For PtRu (WC type), we search for the biaxial strain in the (11-20) plane that gives a density of states near the Fermi level of 1.433 states/eV per atom within 0.010 states/eV per atom. The calculations use r2SCAN+SOC in VASP. Before these calculations, the crystal structures are relaxed with r2SCAN. The available settings are -3, -1.5, 0, +1.5 and +3 %, and no others.

A first calculation at −1.5 % gives 1.226 states/eV per atom. This lies below the target, and a single run does not show which way to go, so we make a second run at 0 %, which gives 1.286 states/eV per atom. A linear estimate from the last two runs places the target near +3.7 %. We run at +3 %, the closest setting available, and obtain 1.426 states/eV per atom. The result meets the target within the tolerance, and the search stops after three runs.